Using VASP 6.6.1 with PBE, we search for the strain along [110] under uniaxial stress at which CsSnIBr2 (P4/mmm) has a uniaxial stress of −0.305 GPa, to within 0.040 GPa. Runs can be done at -2, -1, +1 and +2 %, but not at any setting in between or beyond.

The search begins at −2 %, with a result of −0.411 GPa. The value we have is too low, and we know that more stretching needs more tensile stress. That points us to +1 %. This run gives 0.197 GPa.

The runs at −2 % and +1 % fall on either side of the target. A run at −1 %, in between, gives −0.202 GPa. None of the available settings works. The target of −0.305 GPa falls between the results for the neighbours −2 % and −1 %, and both miss by more than the tolerance. Of the two, −1 % comes closest with −0.202 GPa. A straight line between the results suggests about −1.5 %.